# Locating a required minimum direct gap among crystals of three elements

The question is which of 10 crystals of three elements reaches a minimum direct gap of 2.61 eV to within 0.20 eV. Candidates are calculated one after another with HSE06 in the unnamed code. For each candidate, the mean nearest-neighbour distance is already available from previous calculations, as follows.

<table>
<tr><th>candidate</th><th>structure</th><th>mean nearest-neighbour distance (Å)</th></tr>
<tr><td>ZnCdO2</td><td>P4/mmm</td><td>2.258</td></tr>
<tr><td>Sr2SiO4</td><td>I4/mmm</td><td>2.024</td></tr>
<tr><td>VAg3Te4</td><td>P-43m</td><td>2.638</td></tr>
<tr><td>CdPbO3</td><td>R-3</td><td>2.154</td></tr>
<tr><td>PNO</td><td>I2_12_12_1</td><td>1.570</td></tr>
<tr><td>MgGeS3</td><td>R-3</td><td>2.407</td></tr>
<tr><td>MgHfF6</td><td>R-3</td><td>1.989</td></tr>
<tr><td>Ca6SeS5</td><td>P-62m</td><td>2.860</td></tr>
<tr><td>Al5InP6</td><td>C222</td><td>2.385</td></tr>
<tr><td>MgWS4</td><td>P2/c</td><td>2.314</td></tr>
</table>

The choice is guided by earlier results for crystals of three elements: in most of them, a larger mean nearest-neighbour distance is accompanied by a smaller minimum direct gap. The search starts with Al5InP6, which gives 2.33 eV. The result falls short of the target. The next candidate therefore has a smaller mean nearest-neighbour distance: ZnCdO2 (2.258 Å), which gives 2.71 eV. The result matches the target of 2.61 eV, so this crystal is the one looked for, found after two runs.